Our task is to find the biaxial strain in the (0001) plane at which Mg2SiGeO6 (R3) has an in-plane stress of 4.352 GPa, within 0.900 GPa. Calculations with SevenNet-0, run in SevenNet 0.13.0, will answer it. The choice is restricted to -2, -1, +1 and +2 %, since these are the only settings at which a run can be made.

We begin at -2 % and obtain -9.691 GPa. So far the value is too low. Physics gives a clear hint here: more stretching needs more tensile stress. Following that hint, we move to +1 % and obtain 4.402 GPa. That is close enough to the target of 4.352 GPa, so we stop. An exact value of 4.352 GPa would lie, by interpolation, at about +0.99 %.